### Volume per atom of K2CdAu4S4 (Ibam) as a function of biaxial strain in the (010) plane

At which biaxial strain in the (010) plane does the volume per atom of K2CdAu4S4 (Ibam) come to 26.254 Å³, within 0.010 Å³? Calculations with PBE in VASP give the answer. Calculations are available only at the following settings: 0, +0.5, +1 and +1.5 %.

Starting at +1 %, we obtain 26.192 Å³. At this point the result is too low. It is known that stretching a crystal usually gives it more volume. The search therefore continues with +1.5 %, and the value becomes 26.255 Å³. This is within the tolerance, so the search stops here.